Which of 12 platinum-doped crystals that contain nickel has a change in volume per atom of 1.63 %, within 0.05 %? To find out, the change in volume per atom is calculated with MACE-MPA-0 in MACE, one candidate at a time.

The table below gathers the distance to the site's neighbours of each candidate, taken from earlier calculations.

| candidate | crystal structure | defect | mean distance to neighbours (Å) |
|---|---|---|---|
| GaNi6Si | P4/mmm | Pt-doped, cell of 32 atoms | 2.597 |
| FeNi3 | I4/mmm | Pt-doped, cell of 32 atoms | 2.568 |
| AlNiCu | P3m1 | Pt-doped, cell of 27 atoms | 2.649 |
| CoNi3Si8 | Pm-3m | Pt-doped, cell of 24 atoms | 2.482 |
| HfNi5 | F-43m | Pt-doped, cell of 24 atoms | 2.462 |
| Ni4W | I4/m | Pt-doped, cell of 30 atoms | 2.612 |
| Ni3C | R-3c | Pt-doped, cell of 32 atoms | 1.994 |
| Ni2Ge | P6_3/mmc | Pt-doped, cell of 36 atoms | 2.684 |
| SrNi4O8 | R-3m | Pt-doped, cell of 26 atoms | 1.998 |
| TiNiSi4 | P4/mmm | Pt-doped, cell of 24 atoms | 2.472 |
| AlNi | CsCl type | Pt-doped, cell of 32 atoms | 2.608 |
| Ni2SiO4 | spinel | Pt-doped, cell of 28 atoms | 2.200 |

Past results for platinum-doped crystals that contain nickel suggest that a larger distance to the site's neighbours mostly comes with a smaller change in volume per atom. The search leans on that tendency when picking candidates. For Pt-doped SrNi4O8, the first crystal tried, the result is 2.74 %. Being too high, the result points towards a larger distance to the site's neighbours, so Pt-doped HfNi5 is tried next. Its distance to the site's neighbours is 2.462 Å, and it yields 2.04 %. That is too high, so the next candidate should have a larger distance to the site's neighbours: Pt-doped Ni4W, with 2.612 Å. It gives 1.52 %. A straight line through the last two results puts the target at a distance to the site's neighbours of about 2.580 Å. Of the crystals left, Pt-doped FeNi3 comes closest with 2.568 Å, and it gives 1.62 %. This result is close enough to the target of 1.63 %, which makes this crystal the one sought.